Which of these 12 crystals that contain ruthenium has a density of states near the Fermi level of 0.494 states/eV per atom, within 0.030 states/eV per atom? I calculated the density of states near the Fermi level one candidate at a time with PBEsol in PySCF 2.15.1. Structures: relaxed earlier with r2SCAN, then used as they were.

Here is the known mean atomic mass for every candidate:

| candidate | mean atomic mass (u) |
|---|---|
| Al4Ir2Ru2Mo (P3m1) | 87.83 |
| ZrRuPb2O6 (Fm-3m) | 70.27 |
| Nb3Ru4Mo (Pmmm) | 97.37 |
| HfRuSi (P-62m) | 102.55 |
| AlRu (CsCl type) | 64.03 |
| Ta3NbRu4 (Pmmm) | 130.00 |
| Ba2NbRuO6 (Fm-3m) | 56.46 |
| MnAlRu2 (Heusler) | 71.02 |
| PtRu9 (P-6m2) | 110.47 |
| RuSi (CsCl type) | 64.58 |
| PtRu (WC type) | 148.07 |
| AlGaRu2 (Heusler) | 74.71 |

Earlier results for crystals that contain ruthenium show that those with a higher mean atomic mass mostly have a higher density of states near the Fermi level as well. That guides which candidate to try.

AlRu goes first and comes out at 0.772 states/eV per atom. The result is above the target, so the next candidate should have a lower mean atomic mass. Ba2NbRuO6 has 56.46 u and comes out at 0.482 states/eV per atom. That is the one. Finished after two runs.